Among 10 crystals that contain gallium, a crystal with a band gap of 3.2 eV is sought, with a tolerance of 0.1 eV. Each candidate is calculated in turn, using PBE in GPAW 26.7.0. The geometries used here come from an earlier relaxation with PBE+D3(BJ). For all candidates, the mean atomic mass is known in advance. It is listed in the following table.

```
candidate           mean atomic mass (u)
Ga2Tl2TeSe3 (P3m1)                114.09
GaInS2 (P-3m1)                     62.17
LiGaCl4 (C2/m)                     36.41
GaSbN2 (P3m1)                      54.87
Ga2InSe2S (Cm)                     74.04
GaAuCl4 (C2/m)                     68.08
GaIn3Se3S (P3m1)                   85.39
GaSbAs2 (P3m1)                     85.33
LiGaH4O4 (P2/m)                    14.47
ScGaO3 (P3m1)                      32.54
```

Earlier results for crystals that contain gallium point to a relation between mean atomic mass and band gap. A higher mean atomic mass mostly comes with a smaller band gap. The search is guided by this relation. GaInS2 is calculated first. The result is 1.0 eV. A result that is too low calls for a lower mean atomic mass. The candidate LiGaH4O4 has 14.47 u. It yields 3.3 eV. The result meets the target of 3.2 eV within the tolerance. This crystal is the one sought, and the search ends after two runs.